Which of 8 films with (100) faces that contain oxygen has an electron affinity of 6.3 eV, within a tolerance of 0.2 eV? To answer this, the electron affinity is computed for each candidate in turn with LDA in GPAW.

The table below lists the mean nearest-neighbour distance of every candidate, taken from earlier calculations.

| candidate | crystal structure | film | mean nearest-neighbour distance (Å) |
|---|---|---|---|
| HfO2(100) | P4_2/nmc | 8.8 Å | 2.04 |
| GeO2(100) | rutile | 8.8 Å | 1.85 |
| HfTiO4(100) | I-4m2 | 7.7 Å | 1.89 |
| ZrO2(100) | P4_2/nmc | 7.1 Å | 1.98 |
| CuBiSeO(100) | P4/nmm | 3.9 Å | 2.20 |
| HfGeO4(100) | Cmmm | 12.9 Å | 1.90 |
| TiNbO4(100) | P-42_1m | 9.4 Å | 1.87 |
| HfSnO4(100) | Cmmm | 10.1 Å | 2.00 |

Prior results for films with (100) faces that contain oxygen suggest that the electron affinity is mostly smaller where the mean nearest-neighbour distance is larger, and the search makes use of this relation.

The search begins with HfTiO4(100), for which the calculation gives 4.1 eV. The value lies below the target. The next candidate is therefore GeO2(100), with a smaller mean nearest-neighbour distance of 1.85 Å, and its calculation yields 6.4 eV. Accordingly, this is the crystal sought, and no further candidates need to be examined.